The target is a density of 10.57 g/cm³ ± 0.02 g/cm³ for AlWMo2 (P2/m). The biaxial strain in the (100) plane is varied, and each setting is evaluated with PET-OMat-S in UPET. Only the settings -1.6, -0.8, 0, +0.8 and +1.6 % can be used for the runs.

At 0 %, the first calculation yielded 10.69 g/cm³. Because stretching a crystal usually lowers its density, a result that is too high indicates on which side the next setting lies. +0.8 % was therefore run, giving 10.58 g/cm³. The required value of 10.57 g/cm³ is reproduced within the tolerance. No further settings were tried.